### Which of the crystals of space group P4_2/mmc has the formation energy I want?

My aim was a crystal with a formation energy of −0.14 eV/atom, within 0.02 eV/atom, chosen from 9 crystals of space group P4_2/mmc. I calculated each candidate's formation energy in turn with r2SCAN in VASP. Before choosing, it helps to look at the mean nearest-neighbour distance of the candidates, which earlier calculations have already supplied. The table below gathers them.

```
candidate	mean nearest-neighbour distance (Å)
PtO	2.050
PtTe	2.606
TlAuPd2	2.830
MnPtGe	2.595
SnS	2.684
InAuPd2	2.785
KSrZrNbO6	2.175
PtS	2.322
PtSe	2.440
```

Earlier results for crystals of space group P4_2/mmc show that those with a larger mean nearest-neighbour distance mostly have a higher formation energy, and I used this to guide my choice.

I started with PtSe, which gives −0.38 eV/atom.

The result is below the target, so I picked MnPtGe, whose mean nearest-neighbour distance is larger at 2.595 Å. It gives −0.45 eV/atom.

Against the rule of thumb, the result for MnPtGe drifted away from the target. The mean nearest-neighbour distance alone does not decide, and I went on. Since the value is too low, I chose SnS, with a mean nearest-neighbour distance of 2.684 Å, which is larger. The result is −0.13 eV/atom.

So this is the crystal the search was meant to find.